## Search over share of Ga replaced by In for a target density in AlGaAsP (R3m)

The following runs, performed with revPBE+D3(BJ) in VASP, seek the share of Ga replaced by In that brings the density of AlGaAsP (R3m) to 4.23 g/cm³, with a tolerance of 0.02 g/cm³. Calculations are available only at the following settings: 0, 33.3, 66.7 and 100 %.

The search begins at 100 %, where the result is 4.33 g/cm³. At the extreme setting used first, the value was too high. This leaves only the settings on one side to be tried. The run at 33.3 % gives 4.12 g/cm³. A straight line through the last two runs reaches the target at about 68 %. The nearest available setting is 66.7 %, which gives 4.23 g/cm³. This lies within the tolerance around the target of 4.23 g/cm³, and the search ends after three runs.